At what biaxial strain in the (010) plane does Ag2PdO2 (Immm) arrive at a band gap of 0.269 eV, give or take 0.001 eV? The search below answers this with r2SCAN calculations in VASP. Runs are available at -2, -1, 0, +1 and +2 % and at no other settings.

At 0 %, the opening run comes out at 0.243 eV. Since the value is too low and the direction is not yet known, a second run is made at −1 %. It yields 0.269 eV. The result sits close enough to the target to count as a hit, and the search finishes after two runs.